Among 9 sheets that contain selenium, one with an electron affinity of 3.548 eV within 0.070 eV is sought. r2SCAN calculations in VASP, one candidate at a time. Crystal structures relaxed with r2SCAN+D3(BJ) before these calculations. Earlier calculations give the band gap of each candidate:

| candidate | form | band gap (eV) |
|---|---|---|
| MoSe2 | 2 layers | 1.3 |
| Sb4Te5Se | 2 layers | 0.5 |
| ZrHf2Se2S4 | single layer | 1.2 |
| GeSn2Se6 | single layer | 0.7 |
| Bi2TeSe2 | turned 180°, Se over Te | 1.1 |
| InSe | single layer | 2.1 |
| WMoSe4 | 3 layers | 1.2 |
| WMoTeSe3 | 2 layers | 1.1 |
| HfTiSe2S2 | single layer | 0.2 |

In earlier results for sheets that contain selenium, band gaps and electron affinities mostly move in opposite directions: a larger band gap usually means a smaller electron affinity. This guides the choice.

1. The first candidate, GeSn2Se6, gives 5.465 eV.
2. The value is above the target, so the next candidate has a larger band gap. This is InSe (2.1 eV), which gives 3.595 eV.

This crystal is the one looked for, and the search ends here.